Calculations with PET-OMAD-S in UPET determine which share of Pt replaced by Ni brings the lattice parameter c of AgPt (WC type) to 4.7394 Å, within 0.0010 Å. The available settings are restricted to 0, 5.56, 8.33 and 12.5 %.

The search starts at 12.5 %, which gives 4.7298 Å. Because the starting setting lies at the edge of the range and its result is too low, the remaining settings all lie on one side. Of these, 5.56 % is run next and yields 4.7450 Å. A straight line through the last two runs reaches the target at about 8.1 %. The nearest available setting is 8.33 %, which gives 4.7400 Å. With this result inside the tolerance of the target, the search is complete.